Which of the films with (10-10) faces has the desired surface energy?

Our goal is a surface energy of 1.38 J/m², within 0.10 J/m², and the candidates are 14 films with (10-10) faces. Each is calculated separately with PET-MAD-S 1.6 using UPET 0.3.1. The mean nearest-neighbour distance of every candidate is already known from earlier calculations, as the following table shows.

| candidate | crystal structure | film | mean nearest-neighbour distance (Å) |
|---|---|---|---|
| Ti3CN2(10-10) | P-3m1 | 10.5 Å | 2.0165 |
| YMg2(10-10) | P6_3/mmc | 15.6 Å | 3.1478 |
| YSc2N3(10-10) | P-3m1 | 11.3 Å | 2.1387 |
| CuAuSn2(10-10) | P-3m1 | 14.9 Å | 2.6571 |
| Mg2Cu3Si(10-10) | P6_3/mmc | 4.3 Å | 2.5308 |
| Hf3Sb2S3(10-10) | P-62m | 12.5 Å | 2.5423 |
| La3ScIn2(10-10) | P-3m1 | 9.6 Å | 3.1894 |
| VWN2(10-10) | P-3m1 | 4.9 Å | 2.0229 |
| RbZnBr3(10-10) | P6_3/mmc | 12.7 Å | 2.7931 |
| GaCuO2(10-10) | P6_3/mmc | 10.2 Å | 1.8746 |
| In(10-10) | R-3m | 9.3 Å | 3.1291 |
| Ru(10-10) | hcp | 14.1 Å | 2.6143 |
| MoGe(10-10) | P6/mmm | 10.9 Å | 2.5954 |
| AuPt(10-10) | R-3m | 5.7 Å | 2.7166 |

Earlier results for films with (10-10) faces show that those with a larger mean nearest-neighbour distance mostly have a lower surface energy. This trend guides the choice of which candidate to try next.

For the first candidate, Ru(10-10), the surface energy is found to be 3.04 J/m².

That result is too high, so a crystal with a larger mean nearest-neighbour distance comes next: La3ScIn2(10-10), whose mean nearest-neighbour distance is 3.1894 Å. It gives 0.95 J/m².

The linear estimate based on the two most recent results is a mean nearest-neighbour distance of about 3.0711 Å. In(10-10) comes closest among the remaining crystals, at 3.1291 Å, and gives 0.37 J/m².

In(10-10) brings the value further from the target, contrary to the guide. The mean nearest-neighbour distance is therefore not all that counts, and the search continues. Since the value lies below the target, we turn to a crystal with a smaller mean nearest-neighbour distance, namely AuPt(10-10) with 2.7166 Å, and obtain 1.43 J/m².

This is within the tolerance around the target of 1.38 J/m², so the crystal sought has been found.